For AlInSbP (Pmm2), which strain along [001] under uniaxial stress gives a band gap of 0.600 eV? A result within 0.009 eV counts. We find out with G0W0@PBE in ABINIT 10.8.3. We did not relax the structures with the same method. That step was done with PBEsol. Only a fixed set of settings can be run: -1.2, 0, +1.2 and +2.4 %.

We start at −1.2 %. The result is 0.713 eV. The first run sat at one end of the settings, and the value was too high. There is nowhere to go but the other way. So the next run uses 0 %, which gives 0.669 eV.

A straight line through the last two runs reaches the target at about +1.9 %. The nearest available setting is +2.4 %. It gives 0.579 eV. Between 0 % and +2.4 % the value crosses the target. We run at +1.2 % in that range and get 0.624 eV. Here the search ends without a match. Between the neighbouring settings +1.2 % and +2.4 %, the results bracket 0.600 eV. Neither is close enough. The closer one is +2.4 %, at 0.579 eV. A straight-line estimate puts the target at roughly +1.8 %.